## The volume per atom of Ti2Si3C5 (R3m) as a function of biaxial strain in the (0001) plane

I sought the biaxial strain in the (0001) plane at which the volume per atom of Ti2Si3C5 (R3m) comes to 11.827 Å³ with a tolerance of 0.040 Å³, running PBE calculations in VASP 6.6.1 at several settings. Calculations are available only at the following settings: -1.5, 0, +1.5 and +3 %.

The run at 0 %, with which I began, gives 11.540 Å³. The value so far is too low. Since stretching a crystal usually gives it more volume, I move to +1.5 %, which gives 11.802 Å³. With this result inside the tolerance, no further runs are needed. The search took two runs.